# Finding the pressure that gives RuPbO3 (cubic perovskite) a chosen density of states at the Fermi level

Question: at which pressure does the density of states at the Fermi level of RuPbO3 (cubic perovskite) reach 0.57 states/eV per atom, within 0.01 states/eV per atom? Calculations with PBE in GPAW answer it. Only the settings 0, 2.5, 5, 7.5 and 10 GPa are available for runs.

At 5 GPa the first run gives 0.51 states/eV per atom.

This is too low, and one run does not show which way to go. A second run at 7.5 GPa gives 0.54 states/eV per atom.

Drawing a straight line through the last two results puts the target near 10.0 GPa. The run at 10 GPa, the nearest setting, gives 0.56 states/eV per atom.

The result is close enough to 0.57 states/eV per atom, and the search is complete after three runs.